For AlGa3SbP3 (Pmm2), the task is to tune the share of Ga replaced by In until the lattice parameter a is 4.1740 Å, within 0.0100 Å. Each setting is calculated with PBEsol in VASP. The calculations can be done at 0, 16.7, 66.7, 83.3 and 100 % and at no other settings.

Our first calculation was done at 16.7 %. It gives 4.0118 Å. The result falls short of the target, but one run alone cannot show which way to move. We therefore ran 0 %, which gives 3.9688 Å.

Taking a straight line through the last two runs, we expect the target near 80 %. The run at 83.3 %, the nearest setting available, gives 4.1679 Å. This lies close enough to the target value of 4.1740 Å, so no further runs are needed.